## SrTiO3 (cubic perovskite): finding the pressure that gives a chosen volume per atom

This section determines the pressure at which SrTiO3 (cubic perovskite) attains a volume per atom of 11.73 Å³, with a tolerance of 0.05 Å³. All runs use PBE in CP2K. The available runs are limited to 0, 4, 8, 12 and 16 GPa.

We begin at 0 GPa. The result is 12.27 Å³.

At this stage the value is too high. Because pressure lowers the volume per atom, the search moves to 8 GPa. The result is 11.75 Å³. The tolerance is satisfied. The search therefore ends.